**What biaxial strain in the (110) plane gives AlIn2As3 (I-4m2) the density we want?**

The aim is to find the biaxial strain in the (110) plane that gives AlIn2As3 (I-4m2) a density of 4.98 g/cm³, within 0.01 g/cm³. This is worked out with a series of calculations using PET-OMat-S in UPET. Only -3.6, -2.4, -1.2 and 0 % are available as settings for the runs.

The first run, at -1.2 %, gives 4.92 g/cm³.
Physics gives a clear hint here, since stretching a crystal usually lowers its density. As the value so far is too low, the next step is -2.4 %, which yields 4.98 g/cm³.
That is close enough, and the search ends.